The task is to find which of 11 crystals that contain silicon has a maximum zone-centre phonon frequency without LO shift of 904.15 cm⁻¹, within 20.00 cm⁻¹. The maximum zone-centre phonon frequency without LO shift is calculated for one candidate at a time with PBE in the unnamed plane-wave code.

For all candidates, the mean atomic mass is known beforehand:

```
candidate,mean atomic mass (u)
VSi2 (Fddd),36
SiC (R3m),20
Si4Ge5Pb (I-4m2),68
Mg2SiGeO6 (R3),25
CoPtSi4 (R-3m),61
Hf2Si2PBr (P4mm),87
HfTi2TaSi4 (Pmmm),71
HfCoNiSi2 (I-4m2),70
Ni2SiGe (Pmc2_1),55
Pt2SiGe (Pmc2_1),123
HfSi2 (I4/mmm),78
```

Earlier results for crystals that contain silicon show that those with a higher mean atomic mass mostly have a lower maximum zone-centre phonon frequency without LO shift. The search uses this to choose the next candidate.

The search starts with HfCoNiSi2, which gives 504.51 cm⁻¹. With the value too low, SiC follows, with a lower mean atomic mass of 20 u. It yields 911.15 cm⁻¹. At 911.15 cm⁻¹, SiC meets the target of 904.15 cm⁻¹. In total, two runs were needed.